The task is to find the strain along [1-100] under uniaxial stress at which ZnCdSi2O6 (R3) has a mean nearest-neighbour distance of 1.8347 Å, to within 0.0008 Å. Calculations with PET-OMAD-S, run in UPET, are used for this. The admissible settings are -3, -1.5, 0, +1.5 and +3 %, and no values between them are computed.

The search starts at 0 %. The result there is 1.8407 Å. Result so far: too high. Physical basis for the next step: stretching a crystal usually moves its atoms apart. Next setting: -1.5 %, giving 1.8342 Å. Since this value is within the tolerance, no further run is needed. In total, the search took two runs. Interpolation between the calculated points puts exactly 1.8347 Å near -1.38 %.